HSE06@PBE calculations in GPAW 26.7.0, one candidate at a time, are used to find which of 9 crystals that contain arsenic has a minimum direct gap of 0.968 eV to within 0.050 eV. The calculations used structures previously relaxed with PBEsol.

Candidates with their known mean atomic mass:

```
candidate    structure  mean atomic mass (u)
Al3In3As4P2         Cm                 65.59
Ga2InAsP2         P3m1                 65.19
Mg4ZnCdAs4          Pm                 57.47
Ga2In2AsP3        Pmm2                 67.12
NbAsO5          P4/nmm                 35.40
Li16Ta2As8O        R-3                 40.31
AlGa6SbAs6          Cm                 72.62
BaLiAs        P6_3/mmc                 73.06
In6AsP5           C222                 76.56
```

In earlier results for crystals that contain arsenic, mean atomic mass and minimum direct gap mostly move in opposite directions: a higher mean atomic mass goes with a smaller minimum direct gap. The next candidate is chosen on that basis.

Li16Ta2As8O is calculated first and gives 2.416 eV.

Too high, so a crystal with a higher mean atomic mass is next: Mg4ZnCdAs4 (mean atomic mass 57.47 u). It gives 1.127 eV.

To bring the value down, Ga2InAsP2 is chosen for its higher mean atomic mass (65.19 u). Result: 1.380 eV.

Ga2InAsP2 does not follow the trend in mean atomic mass and moves away from the target. Proceeding with the remaining candidates. To bring the value down, AlGa6SbAs6 is chosen for its higher mean atomic mass (72.62 u). Result: 1.001 eV.

That is within the tolerance around the target of 0.968 eV, so this crystal is the answer. The search took four runs.